### Si2C3 (R3m): finding the pressure that gives the wanted volume per atom

For Si2C3 (R3m), which pressure gives a volume per atom of 9.010 Å³? A result within 0.040 Å³ counts. We find out with PET-MAD-S 1.6 in UPET. Pick from 0, 3, 6, 9 and 12 GPa. Those are the only settings we can run.

Our first setting is 0 GPa. It gives 9.621 Å³.

The last value was too high. Since pressure lowers the volume per atom, the right move is toward 3 GPa. The result there is 9.402 Å³.

The linear estimate from the last two runs is about 8.4 GPa. The nearest setting is 9 GPa. There we get 9.014 Å³.

This is close enough to the target of 9.010 Å³, and we stop after three runs.